Which share of As replaced by Bi gives InAs (zinc blende) a mean nearest-neighbour distance of 2.64 Å, to within 0.01 Å? We find out by calculating with SCAN+rVV10 in VASP. The settings we can actually compute are 0, 25, 50, 75 and 100 %, and that is the full list.

Running first at 50 %, we get 2.73 Å. That is too high, and one run doesn't tell us which way to go, so we try 100 % next, which gives 2.89 Å. Fitting a straight line to the last two results, we land at roughly 22 %. The closest setting is 25 %, and there we get 2.68 Å. We take a linear estimate through the last two runs: about 11 %. The nearest available setting, 0 %, gives 2.63 Å. That is within the tolerance, so we stop here after four runs.